Using TPSS in Quantum ESPRESSO 7.5, we look for the biaxial strain in the (0001) plane at which ZnS (P6_3mc) reaches a band gap of 2.17 eV, allowing 0.02 eV either way. The crystal structures had been relaxed with PBE before these calculations. Only a fixed set of settings is available for runs, namely 0, +1.2, +2.4 and +3.6 %.

At +2.4 %, the first calculation gives 2.05 eV. That falls short of the target. To see which way to go we need a second run, at 0 %, and it gives 2.25 eV. A linear estimate from the last two runs gives about +1.0 %. The nearest setting we can use is +1.2 %, and it gives 2.17 eV. That lands within the tolerance, so we are done after three runs.